**Finding a crystal with a target effective electron mass among crystals of three elements**

Using GPAW 26.7.0 with PBE+D3(BJ), we calculate the effective electron mass of 10 crystals of three elements one by one until one comes to 0.73 mₑ, within 0.02 mₑ. The crystal structures had been relaxed with PBEsol before these calculations. Earlier calculations give the minimum direct gap of each candidate:

| candidate | minimum direct gap (eV) |
|---|---|
| BiSbO4 (C2/c) | 2.86 |
| AlSbO4 (P3_221) | 2.81 |
| Ge3Sn3N8 (R-3m) | 0.97 |
| ZnHg2Te3 (C2) | 0.77 |
| Ga2HgS4 (I-4) | 1.75 |
| Zn2TeSe (P3m1) | 0.62 |
| ZnGa2Se4 (I-4) | 1.58 |
| Bi2TeO6 (R-3) | 2.81 |
| AlBiO4 (P3_221) | 1.35 |
| SiGe5N8 (R-3m) | 2.24 |

Among crystals of three elements, a larger minimum direct gap has mostly gone with a larger effective electron mass in earlier results, and the search uses this as a guide.

1. The first result, for AlBiO4, is 0.65 mₑ.
2. To raise the value, the next candidate has a larger minimum direct gap. This is ZnGa2Se4 at 1.58 eV, giving 0.14 mₑ.
3. The result for ZnGa2Se4 moved away from the target, against the rule of thumb, so the minimum direct gap is not all that counts. The search continues. To raise the value, the next candidate has a larger minimum direct gap. This is AlSbO4 at 2.81 eV, giving 0.67 mₑ.
4. This is too low, so the next candidate has a larger minimum direct gap: BiSbO4, with 2.86 eV. It gives 0.72 mₑ.

This crystal falls within the tolerance and is therefore the match. The search took four runs.